### A wanted transverse speed of sound sought among crystals that contain nitrogen

A transverse speed of sound of 2.7 km/s, to within 0.1 km/s, is the aim of a search among 10 crystals that contain nitrogen. Candidates are calculated one at a time with AM05 in SIESTA.

The candidates are listed below together with their volume per atom, taken from earlier calculations.

```
candidate  structure  volume per atom (Å³)
HfN        rock salt                  11.4
MoN2        P6_3/mmc                   9.3
MgSnN2           R3m                  14.5
KLaBrN           R3m                  25.3
InN         wurtzite                  15.8
GaBN2          P-4m2                   8.4
ScAlN2          R-3m                   9.8
NbN        rock salt                  10.5
ScN        rock salt                  11.2
WN2         P6_3/mmc                   9.4
```

For crystals that contain nitrogen, a larger volume per atom has mostly been found together with a lower transverse speed of sound. The next candidate is chosen on this basis.

As the first candidate, ScAlN2 is calculated, and its transverse speed of sound comes out as 6.3 km/s.

Since the target has been exceeded, KLaBrN is chosen for its larger volume per atom of 25.3 Å³, and it gives 2.2 km/s.

Too low a value is obtained, so the search moves to a smaller volume per atom. For InN, with 15.8 Å³, the result is 2.7 km/s.

The crystal sought is thus found after three runs.